Tuning the mean nearest-neighbour distance of CuAg (P3m1) through the biaxial strain in the (11-20) plane

The question was which biaxial strain in the (11-20) plane brings the mean nearest-neighbour distance of CuAg (P3m1) to 2.589 Å, give or take 0.003 Å. I answered it with PBEsol runs in GPAW 26.7.0. Keep in mind that the settings are limited to -2.25, -1.5, -0.75 and 0 %.

The starting point was 0 %, which gave 2.597 Å. So far the value is too high. Since stretching a crystal usually moves its atoms apart, the next setting should be -1.5 %. It gives 2.571 Å. From the last two runs, a linear estimate gives roughly -0.46 %. So I ran -0.75 %, the nearest setting. That gave 2.584 Å. No setting hits the target. -0.75 % and 0 % sit next to each other, and 2.589 Å falls between their results. Neither is close enough. The best is -0.75 % at 2.584 Å. Linear interpolation puts the target at about -0.46 %.